The question is which pressure gives GaSb (zinc blende) a bulk modulus of 58 GPa, with a tolerance of 1 GPa. Runs with PBEsol in VASP 6.6.1 settle it. The setting must come from the list 0, 1, 2, 3 and 4 GPa, as these are the only values at which a run is possible.

The search opens with a run at 2 GPa. It yields 61 GPa. The result lies above the target. Since a single run does not show the direction, we try 4 GPa next and obtain 71 GPa. A straight line through the two latest runs meets the target near 1.4 GPa. The closest setting on offer is 1 GPa. It returns 57 GPa. This lies within the tolerance, and the search ends after three runs.